**Setting the volume per atom of TaTe2 (C2/m) through control of strain along [001] under uniaxial stress**

Calculations with PBEsol in GPAW 26.7.0 serve to establish the strain along [001] under uniaxial stress at which TaTe2 (C2/m) attains a volume per atom of 25.61 Å³, within 0.02 Å³. The available runs are restricted to the settings -1, 0, +1 and +2 %.

A first calculation at 0 % gives 25.33 Å³. It is known that stretching a crystal usually gives it more volume. With the present value too low, the appropriate next setting is +2 %, and it gives 25.60 Å³. This lies within the tolerance, and the search is complete after two runs.